We want the strain along [010] under uniaxial stress at which Si5Ge6Sn (C2) has a mean nearest-neighbour distance of 2.4294 Å, to within 0.0006 Å, and we find it with AM05 calculations in VASP 6.6.1. Runs are possible at 0, +1, +2 and +3 %, and at no other settings.

To begin with, a run at +3 % gives 2.4336 Å. The value so far is too high. Since stretching a crystal usually moves its atoms apart, the next setting to try is +1 %, which gives 2.4259 Å. A linear estimate from the last two runs points to about +1.9 %. The nearest setting we can use is +2 %, and it gives 2.4296 Å. That is close enough, and the search ends.